Using WC in SIESTA 5.4.2, we search for the pressure at which the mean nearest-neighbour distance of MgZn2Cd2S5 (R3m) equals 2.3427 Å within 0.0030 Å. The settings you can choose from are 0, 2, 4 and 6 GPa, and nothing in between can be run.

The first run, at 0 GPa, gives 2.4036 Å.

The current value is too high. We know that pressure usually brings the atoms closer together. That points to 4 GPa as the next setting, and it gives 2.3622 Å.

The linear estimate from the last two runs is about 5.9 GPa. Of the available settings, 6 GPa is nearest. It gives 2.3441 Å.

That is close enough to the target of 2.3427 Å, and we stop after three runs.

All runs so far are summarised below, listed in the order in which they were made.

```
pressure (GPa),mean nearest-neighbour distance (Å)
0,2.4036
4,2.3622
6,2.3441
```